A worked search: band gap across crystals that contain oxygen

Which of 13 crystals that contain oxygen has a band gap of 5.6 eV, to within 0.3 eV? We calculate the band gap for one candidate at a time, using r2SCAN in VASP.

Before we start, here is the mean atomic mass of each candidate, which is known in advance.

| candidate | mean atomic mass (u) |
|---|---|
| Zn3Sb4O6F6 (I-43m) | 47.0 |
| HfO2 (Cm) | 70.2 |
| Al2O3 (R-3c) | 20.4 |
| TiO2 (Pbcn) | 26.6 |
| SnO2 (Pbcn) | 50.2 |
| H3OF (Pnma) | 7.6 |
| YbBiSb2O4 (P4/mmm) | 86.2 |
| TiO2 (P4_2/mnm) | 26.6 |
| SrMg2O3 (I4/mmm) | 30.7 |
| Be2TeO (R3m) | 40.4 |
| MgO (P6_3/mmc) | 20.2 |
| GdO (P4mm) | 86.6 |
| HfO2 (rutile) | 70.2 |

In earlier results for crystals that contain oxygen, the mean atomic mass and the band gap mostly move in opposite directions, with a higher mean atomic mass going with a smaller band gap. This tells us which candidate to pick.

We begin with Be2TeO, which gives a band gap of 0.0 eV. Too low. Following the rule of thumb, we move to a lower mean atomic mass and try H3OF (7.6 u), which gives 7.6 eV. Fitting a straight line to the last two results, we expect the target near a mean atomic mass of 16.2 u. We try MgO, the nearest remaining candidate at 20.2 u, and get 4.1 eV. Let us take stock after three runs. The results and the rule we followed both point to mean atomic mass between 7.6 u and 20.2 u for the crystal we are looking for. Unfortunately, no untried candidate lies in that window, and so we stop. For the record, MgO came closest, with 4.1 eV.